### A screen of crystals that contain titanium by formation energy

The candidates are 14 crystals that contain titanium, and the target is a formation energy of −3.338 eV/atom, within 0.100 eV/atom. Calculations with MACE-MPA-0 in MACE 0.3.16 treat them one at a time. Values of the mean nearest-neighbour distance, known from earlier calculations, are given for each candidate in the table below.

| candidate | mean nearest-neighbour distance (Å) |
|---|---|
| La2ScTiO6 (P4/mmm) | 2.15 |
| Hf3TiS8 (Pmm2) | 2.44 |
| Ti3Au (Pm-3n) | 2.62 |
| HfTiSe4 (R-3m) | 2.65 |
| SrMgTi2O6 (I-42m) | 2.05 |
| TiAlAg (I4mm) | 2.77 |
| TiOs (CsCl type) | 2.68 |
| Ti4Si3Ge (Fmmm) | 2.61 |
| LuScTi2O6 (P-3m1) | 2.04 |
| TiCo3Ru3Mo (P-4m2) | 2.62 |
| TiAl8CuRh2 (Cmmm) | 2.57 |
| Ti2NbCN2 (P3m1) | 2.13 |
| TiVSi2 (P2_1/m) | 2.42 |
| Ti2RuOs (Heusler) | 2.67 |

Earlier results for crystals that contain titanium show that those with a larger mean nearest-neighbour distance mostly have a higher formation energy, and this guides the choice of candidates.

Calculation starts with TiAlAg, whose formation energy comes out at −0.196 eV/atom. This is too high, so a crystal with a smaller mean nearest-neighbour distance is next: LuScTi2O6, with 2.04 Å. It gives −3.349 eV/atom. This is the crystal that matches −3.338 eV/atom, found after two runs.